Among 16 crystals of space group R3m that contain silver, we searched for one with a bulk modulus of 96.75 GPa to within 3.00 GPa. Each candidate was calculated in turn with MACE-MPA-0 as implemented in MACE. Previous calculations give the formation energy of all candidates. They are summarised in the table that follows.

| candidate | formation energy (eV/atom) |
|---|---|
| InAgAsCl | −0.3790 |
| Al2CuAg | −0.0245 |
| Li2Ag | −0.1145 |
| CuAgIBr | −0.3885 |
| Li4ZnAg2Si | −0.2436 |
| Al3CuAg | −0.0211 |
| Cd2AgAuSb2 | −0.0582 |
| Al4Ag3 | −0.0381 |
| AlCu2Ag2 | 0.0252 |
| Li4ZnGaAg2 | −0.2686 |
| AgInTe2 | −0.2673 |
| AgSnTeSe | −0.2402 |
| NiAg2Ru | 0.2760 |
| LiAgO | −0.8987 |
| Ag6SbPTe6 | −0.0341 |
| Li4ZnAg2Sn | −0.2955 |

For crystals of space group R3m that contain silver, earlier results indicate that the bulk modulus is mostly higher where the formation energy is higher. The choice of candidates follows this trend.

We started with Al2CuAg, which gave 91.74 GPa.

The value was too low. The next candidate, Al3CuAg, has a higher formation energy of −0.0211 eV/atom, and it gave 87.35 GPa.

For Al3CuAg, the result went in the wrong direction. The formation energy alone therefore does not settle the outcome. Since the value was below the target, we chose a crystal with a higher formation energy. The choice was AlCu2Ag2, at 0.0252 eV/atom, which gave 96.02 GPa.

It is therefore the crystal that was looked for. The search required three runs.